Exercise: which of 10 crystals that contain copper has a minimum direct gap of 1.20 eV, within 0.08 eV? The minimum direct gap is calculated with SCAN in VASP, one candidate at a time. The crystal structures were relaxed beforehand with PBEsol.

The mean atomic mass is known in advance for each crystal. Here are the values.

| candidate | structure | mean atomic mass (u) |
|---|---|---|
| In2CuPS2 | I-4m2 | 64.7 |
| CuScO2 | R-3m | 35.1 |
| GaCuPCl | I2_12_12_1 | 49.9 |
| CuPN2 | I-42d | 30.6 |
| Zn2GaCuS4 | I-42m | 49.0 |
| ScInCu2O4 | P312 | 43.9 |
| CsCuCl3 | C222_1 | 60.6 |
| AlCuO2 | R-3m | 30.6 |
| CdCu2SnO4 | C2/m | 52.8 |
| Ga2CuAgO4 | P-6m2 | 46.9 |

To choose, we look at earlier results for crystals that contain copper. There, a smaller minimum direct gap mostly goes with a higher mean atomic mass.

Start with AlCuO2. Its minimum direct gap is 2.87 eV. Too high. We move to a higher mean atomic mass and choose CdCu2SnO4 (52.8 u). This gives 0.68 eV. Draw a straight line through the last two points. It meets the target near a mean atomic mass of 47.5 u. The closest remaining candidate is Ga2CuAgO4 (46.9 u). The result is 1.54 eV. The last two results define a straight line. On it, the target falls at a mean atomic mass of about 49.2 u. Zn2GaCuS4 comes closest, with 49.0 u, and gives 1.75 eV. For Zn2GaCuS4 the value moved the wrong way. The rule of thumb fails here. The mean atomic mass alone does not decide the result. We continue. We are too high. A crystal with a higher mean atomic mass should help. GaCuPCl has 49.9 u and gives 1.23 eV. The search ends here, since this crystal is the one we looked for.